The band gap of ZrSi4GeN8 (Pm) was to be brought to 2.30 eV, within 0.02 eV, by choice of the biaxial strain in the (001) plane. The runs used PBE in Quantum ESPRESSO 7.5. Runs were possible only at the following settings: -3.6, -2.4, -1.2 and 0 %.

A first run at 0 % gave 2.48 eV.

After the first run at an extreme setting gave a value that was too high, the search was limited to settings on one side. The result for -2.4 % was 2.31 eV. This was close enough to 2.30 eV, and the search was closed after two runs.